The aim was to identify which of 13 crystals that contain hafnium had a c-axis Drude plasma energy of 3.278 eV within 0.100 eV. Candidates were calculated one after the other with PBEsol in the unnamed plane-wave code.

For each candidate, the volume per atom had been obtained in earlier calculations. These values are shown below.

```
candidate	structure	volume per atom (Å³)
Hf2TiN3	P-3m1	10.743
Hf2BC	R-3m	12.918
HfNb2CN2	P-3m1	11.017
HfH2	I4/mmm	8.473
ScHfAl	P4/nmm	21.355
Hf2Al3Pd	R-3m	16.676
Zr2HfC3	P-3m1	12.554
HfPdRuSi2	I-4m2	15.113
Hf2TiC2N	P3m1	11.261
Hf2S	P6_3/mmc	18.856
HfNbC2	P-6m2	12.033
HfTiCN	P4/mmm	10.767
ZrHfCN	R3m	12.061
```

Among crystals that contain hafnium, a larger volume per atom had mostly gone with a lower c-axis Drude plasma energy in earlier results, and this was used to select the next candidate. We began with Hf2TiC2N, which gave 4.279 eV. The result exceeded the target, so a candidate with a larger volume per atom was calculated next. For Hf2BC, with 12.918 Å³, the result was 4.403 eV. The result for Hf2BC moved away from the target, contrary to the rule of thumb, so the volume per atom did not determine the outcome alone. The search continued. Since the value exceeded the target, the next candidate was chosen with a larger volume per atom. The calculation for HfPdRuSi2 (15.113 Å³) yielded 6.092 eV. The calculation for HfPdRuSi2 departed from the rule of thumb and moved the result away from the target, showing that more than the volume per atom mattered. We continued the search. To lower the result, we selected ScHfAl, whose volume per atom of 21.355 Å³ was larger, and obtained 2.540 eV. The last two results, joined by a straight line, pointed to a volume per atom of about 20.058 Å³. Among those left, Hf2S was closest at 18.856 Å³, and it gave 3.260 eV. This value fell within the tolerance, so the crystal was accepted and the search was concluded.